Locating a target band gap among crystals of space group C2/c

Among 10 crystals of space group C2/c, one with a band gap of 5.927 eV, within 0.200 eV, is sought. The band gap is calculated for one candidate after another with PBE0 in VASP 6.6.1. The crystal structures had been relaxed beforehand with PBE.

Each candidate is listed below with its mean atomic mass, known in advance.

```
candidate  mean atomic mass (u)
Li2PbO2                   50.62
Si5Sn3                    62.07
Cu2GeO2                   46.34
TiGa2O5                   33.41
Mg3Al2N4                  20.32
Al2SiO5                   20.26
NaInSi2O6                 29.00
NaAlSi2O6                 20.21
Cu2PbO2                   73.26
Si5Ge3                    44.79
```

It is known from earlier results for crystals of space group C2/c that the band gap is mostly smaller when the mean atomic mass is higher. The search is directed accordingly. The first candidate is Li2PbO2, for which a band gap of 4.063 eV is obtained. This is too low, so a crystal with a lower mean atomic mass is taken next: TiGa2O5, with 33.41 u. It gives 4.740 eV. The result falls short of the target, and a candidate with a lower mean atomic mass is therefore chosen, namely Al2SiO5 (20.26 u). It yields 8.069 eV. The last two results, joined by a straight line, suggest a mean atomic mass of about 28.72 u. Among those left, NaInSi2O6 (29.00 u) is closest, and it gives 6.028 eV. This crystal is therefore the one sought, and the search is ended.